Searching among crystals of space group P-4m2 for a chosen transverse speed of sound

The task is to find which of 10 crystals of space group P-4m2 has a transverse speed of sound of 2.911 km/s, give or take 0.080 km/s. Each candidate is calculated in turn with PET-OMat-S, using UPET.

Previous calculations have established the volume per atom of every candidate. These values are collected in the following table.

| candidate | volume per atom (Å³) |
|---|---|
| B2SbP | 14.8 |
| Si2GeSn | 24.9 |
| Li2FeTe2 | 25.9 |
| ScIn5N6 | 15.9 |
| InBN2 | 10.2 |
| In2SbP | 31.3 |
| Fe2Pd3Pt3 | 14.8 |
| Ga2SbP | 25.2 |
| Mg3Zn3Se4S2 | 24.0 |
| Al2SbP | 25.2 |

For crystals of space group P-4m2, earlier results suggest a useful rule: where the volume per atom is larger, the transverse speed of sound is mostly lower. This helps decide which candidate to try.

The first candidate is Mg3Zn3Se4S2, whose transverse speed of sound comes out at 2.419 km/s. The result is below the target. Turning to a crystal with a smaller volume per atom, we pick ScIn5N6 (15.9 Å³) and get 2.917 km/s. The value now falls within the accepted range around the target, so this is the crystal the search was after.